The aim is to find the strain along [11-20] under uniaxial stress that brings the volume per atom of WS2 (R3m) to 17.279 Å³, with a tolerance of 0.020 Å³. Runs were done with PBE+D3(BJ) in VASP 6.6.1. Calculations can be carried out at -1.6, -0.8, 0, +0.8 and +1.6 % only.

A first calculation was made at 0 %, giving 17.365 Å³. The value so far is too high. Since stretching a crystal usually gives it more volume, the next run uses -0.8 %, which gives 17.282 Å³. This falls within the tolerance, so the search is complete after two runs.